## Zn3HgTe2Se2 (P3m1): finding the biaxial strain in the (0001) plane that gives the wanted mean nearest-neighbour distance

Our target is a mean nearest-neighbour distance of 2.568 Å for Zn3HgTe2Se2 (P3m1), within 0.003 Å. We vary the biaxial strain in the (0001) plane and calculate each setting with PBE in VASP. We restrict the search to -3, -1.5, 0, +1.5 and +3 %, since the setup allows runs at these settings only.

We begin with a run at 0 %, which gives 2.597 Å. The result so far is too high. Since stretching a crystal usually moves its atoms apart, the search moves to -1.5 %, which gives 2.583 Å. A straight line through the last two runs reaches the target at about -3.1 %. The nearest available setting is -3 %, and it gives 2.569 Å. This falls within the tolerance, which completes the search in three runs.